Finding the strain along [0001] under uniaxial stress that gives Si3N4 (P6_3/m) a set maximum zone-centre phonon frequency without LO shift

The maximum zone-centre phonon frequency without LO shift of Si3N4 (P6_3/m) depends on the strain along [0001] under uniaxial stress. We look for the setting that gives 1032 cm⁻¹, within 2 cm⁻¹. Each run uses PBEsol in the unnamed plane-wave code. The runs exist for -2, -1, 0, +1 and +2 %, and for no other settings.

Run one uses 0 % and yields 1040 cm⁻¹. This is above the target. We do not yet know the direction, so a second run at +2 % follows. It yields 1023 cm⁻¹.

Fit a straight line to the last two points. It predicts the target at about +0.9 %. At +1 %, the nearest setting, we obtain 1031 cm⁻¹. The result is within the tolerance, so no further run is needed.